Using PBEsol in VASP 6.6.1, we searched for the biaxial strain in the (0001) plane giving a density of 5.827 g/cm³ for Zn2AlGa3O8 (R-3m), to within 0.009 g/cm³. The search was limited to the settings for which runs were possible, namely -0.75, 0, +0.75 and +1.5 %.

The first run, at +1.5 %, gave 5.656 g/cm³. The result so far was too low. It is known that stretching a crystal usually lowers its density, so +0.75 % was chosen next and gave 5.713 g/cm³. From a straight line through the last two points, the target lay at about −0.75 %. The run at −0.75 %, the nearest setting, gave 5.829 g/cm³. This was within the tolerance, and the search ended after three runs.